Finding the strain along [111] under uniaxial stress that gives Sc4Co7Ge6 (Im-3m) its wanted volume per atom

This search asks at which strain along [111] under uniaxial stress Sc4Co7Ge6 (Im-3m) reaches a volume per atom of 13.81 Å³, within 0.01 Å³. The unnamed code with r2SCAN supplies the values. Only the settings -0.8, 0, +0.8 and +1.6 % are available for a run, and the search stays within them.

A first run at +1.6 % returns 14.00 Å³.

So far the value is too high. We know that stretching a crystal usually gives it more volume. This points to 0 % as the next setting, and it yields 13.87 Å³.

From a straight line through the last two points, the target lies at about -0.74 %. The nearest setting, -0.8 %, gives 13.81 Å³.

The result falls within the tolerance, which completes the search.